Sought: the thickness of a film with (11-20) faces at which AlCu (R-3m) has a mean nearest-neighbour distance of 2.483 Å, within 0.002 Å. Calculations with PET-MAD-S 1.6 in UPET 0.3.1. The available settings are limited to 5.6, 7, 8.3 and 9.7 Å.

Starting at 9.7 Å, the result is 2.532 Å. 8.3 Å is tried next, as the first run, made at the outermost setting, came out too high and left settings on one side only. Result: 2.526 Å.

Moving further the same way, to 7 Å, gives 2.523 Å. Correct direction but too small a step. Run at 5.6 Å gives 2.484 Å. That matches 2.483 Å within tolerance, and the search stops here, after four runs.

All runs, in the order made:

```
thickness (Å)  mean nearest-neighbour distance (Å)
9.7                                          2.532
8.3                                          2.526
7                                            2.523
5.6                                          2.484
```